At which pressure does Lu2Sc2Si3 (P-6m2) reach a lattice parameter a of 4.404 Å, within 0.007 Å? MACE-MPA-0 calculations in MACE 0.3.16 answer this. Only the settings 0, 2, 4, 6 and 8 GPa are available for runs.

The first run, at 0 GPa, gives 4.462 Å. So far the value is too high, and pressure usually shortens the lattice parameters. This points to 4 GPa, giving 4.388 Å. Since the target falls between 0 GPa and 4 GPa, the run at 2 GPa follows and gives 4.421 Å. Neither 2 GPa nor 4 GPa, adjacent settings whose results straddle 4.404 Å, is within the tolerance. The nearer result is that of 4 GPa, 4.388 Å, and interpolating between the two gives roughly 3.0 GPa.

The table below gathers these runs in sequence.

| pressure (GPa) | a (Å) |
|---|---|
| 0 | 4.462 |
| 4 | 4.388 |
| 2 | 4.421 |